Tuning the strain along [010] under uniaxial stress to reach a chosen minimum direct gap for ZrS3 (P2_1/m)

For ZrS3 (P2_1/m), the question was which strain along [010] under uniaxial stress would bring the minimum direct gap to 1.548 eV, within 0.020 eV. Runs with r2SCAN-L in VASP were made to settle it. Before these calculations, the crystal structures had been relaxed with r2SCAN+D3(BJ). Only -3, -1.5, 0, +1.5 and +3 % were open to calculation, so the answer had to be chosen from among these values.

At 0 %, the first calculation gave 1.473 eV. As the first value was too low and its trend unknown, a second run was made at -1.5 %, which gave 1.361 eV. A straight line through the last two runs reached the target at about +1.0 %. The nearest available setting was +1.5 %, which gave 1.548 eV. This was within the tolerance of the target, and the search ended after three runs.